**Finding the strain along [1-100] under uniaxial stress that gives SiC (R3m) a chosen transverse strain**

The transverse strain of SiC (R3m) is to reach 0.24 % within 0.02 %. The strain along [1-100] under uniaxial stress needed is found by calculations with PBEsol in VASP. Runs are possible only at -1.6, -0.8, +0.8 and +1.6 %.

The first run, at +1.6 %, gives -0.23 %. Current value: too low. Because a crystal that is stretched in one direction usually shrinks across it, the search moves to -0.8 % and obtains 0.12 %.

A straight line through the last two results points to about -1.62 %. The nearest setting, -1.6 %, gives 0.25 %. The search is complete after three runs, as this result lies within tolerance.

Runs in chronological order:

| strain (%) | transverse strain (%) |
|---|---|
| 1.6 | -0.23 |
| -0.8 | 0.12 |
| -1.6 | 0.25 |